Among 8 crystals that contain scandium, we look for a minimum direct gap of 2.652 eV, within 0.080 eV. Calculations with PBEsol+U in the unnamed code test the candidates one after another.

Earlier calculations give the volume per atom of each candidate. The table lists them.

| candidate | structure | volume per atom (Å³) |
|---|---|---|
| LiScO2 | P6_3/mmc | 12.33 |
| RbScO2 | P6_3/mmc | 16.19 |
| CuScO2 | P6_3/mmc | 12.61 |
| ScAuO2 | P6_3/mmc | 13.54 |
| ScAuO2 | R-3m | 13.54 |
| CuScO2 | R-3m | 12.61 |
| LiScO2 | R-3m | 12.33 |
| ScAgO2 | R-3m | 13.52 |

Earlier results for crystals that contain scandium show a trend. Those with a larger volume per atom mostly have a smaller minimum direct gap. This guides the choice. The first candidate is CuScO2 (R-3m). Its minimum direct gap comes out at 3.070 eV. The value is above the target. Next is ScAgO2, with a larger volume per atom of 13.52 Å³. It gives 2.689 eV. The result matches 2.652 eV within the tolerance. The search among the crystals stops here.